We determine the share of Se replaced by Te for which the band gap of HgPbSe2 (P-4m2) comes to 0.408 eV, within 0.010 eV, by a sequence of calculations with r2SCAN in GPAW. At settings other than 0, 25, 75 and 100 %, no runs could be done.

At 75 %, the first calculation yields 0.260 eV. Being too low, the result calls for a change of setting whose direction is not yet known. The run at 100 % gives 0.200 eV. A linear estimate from the last two results places the target near 13 %. The run is made at 25 %, the closest available setting, and yields 0.376 eV. A straight line fitted through the two latest points meets the target near 11 %. The closest setting available, 0 %, yields 0.403 eV. This lies within the tolerance, and the search ends after four runs.